Calculations with LDA in SIESTA 5.4.2 were run one candidate at a time to find which of 10 crystals of space group P-4m2 had a density of 5.49 g/cm³, within 0.10 g/cm³.

For all candidates, the mean atomic mass was available in advance, as listed in the following table.

```
candidate  mean atomic mass (u)
TiGeO4                       31
Si3C                         24
Al2AsP                       40
ZrTiSe4                      76
In2BiSb                     140
ZrGeO4                       38
SnPbC2                       87
SnSO                         56
AlInP2                       51
Cu2ICl                       72
```

We used a trend seen in earlier results for crystals of space group P-4m2: a higher mean atomic mass mostly went with a higher density.

First, Al2AsP was calculated, giving a density of 3.11 g/cm³. That was too low, so a crystal with a higher mean atomic mass came next: SnPbC2, whose mean atomic mass was 87 u. It gave 8.52 g/cm³. The last two results, joined by a straight line, suggested a mean atomic mass of about 61 u. The next run was therefore for SnSO, at 56 u, and gave 5.19 g/cm³. The result was below the target, and we moved to a higher mean atomic mass with Cu2ICl (72 u), which gave 5.48 g/cm³. With this result close enough to 5.49 g/cm³, the search among the crystals was complete.